We search 10 crystals that contain tin for a maximum atomic spin moment of 1.475 μB, allowing 0.070 μB. One candidate at a time is calculated with r2SCAN in VASP 6.6.1. The crystal structures had been relaxed with PBEsol before these calculations. From earlier calculations, the candidates have the following densities of states near the Fermi level:

\begin{tabular}{lr}
\hline
candidate & DOS within 0.2 eV of the Fermi level (states/eV per atom) \\
\hline
NdAgSn (P6\_3mc) & 1.9 \\
ZnCu2SnO4 (P-3m1) & 0.4 \\
FeCo2Sn3 (Cmmm) & 0.5 \\
HfRuSn2O6 (P4/mmm) & 0.2 \\
CrSnO3 (R3c) & 0.4 \\
V2SnPbH2 (Pmm2) & 0.5 \\
TiSnPbC (P3m1) & 0.5 \\
Sr2RuSnO6 (Fm-3m) & 0.4 \\
CaMnSn (P4/nmm) & 0.6 \\
MnFeCoSn (F-43m) & 1.0 \\
\hline
\end{tabular}

The choice of candidate rests on a trend from earlier results for crystals that contain tin. Those with a higher density of states near the Fermi level mostly show a larger maximum atomic spin moment.

First comes CaMnSn, whose maximum atomic spin moment is 3.950 μB. The value exceeds the target. A crystal with a lower density of states near the Fermi level is next, HfRuSn2O6 with 0.2 states/eV per atom, and it gives 1.433 μB. Its value matches the target of 1.475 μB within the tolerance, so this is the crystal we were looking for.